# Step by step: screening crystals of three elements for their band gap

Using M06 in VASP, we calculate the band gap of one candidate at a time, looking among 12 crystals of three elements for one that gives 2.75 eV within 0.10 eV. The structures used here were relaxed beforehand with r2SCAN, another method.

Here is the mean atomic mass of each candidate, known before the search begins.

| candidate | mean atomic mass (u) |
|---|---|
| AgPN2 (I-42d) | 41.71 |
| Al3Ga2P5 (I-4m2) | 37.53 |
| Sr2AuAs (Heusler) | 111.78 |
| Ba2AuAs (Heusler) | 136.64 |
| Al3Ga2As5 (I-4m2) | 59.50 |
| NaPN2 (I-42d) | 20.49 |
| MgCd2Te3 (P3m1) | 105.32 |
| Al3Ga2Sb5 (I-4m2) | 82.92 |
| ScAuGe (half-Heusler) | 104.85 |
| MgHg2Te3 (P3m1) | 134.71 |
| MgZn2Te3 (P3m1) | 89.64 |
| ScAuSi (half-Heusler) | 90.00 |

Among crystals of three elements, earlier results show that the band gap is mostly smaller when the mean atomic mass is higher. This guides our choice of candidate.

We start with NaPN2. The calculation gives 7.31 eV. We are above the target, so we go to Sr2AuAs, whose mean atomic mass of 111.78 u is higher. This gives 1.26 eV. If the mean atomic mass and the result were linked by a straight line, the target would sit at about 89.30 u. We choose MgZn2Te3, whose mean atomic mass of 89.64 u is closest, and get 2.69 eV. This crystal matches the target closely enough, and the search is complete.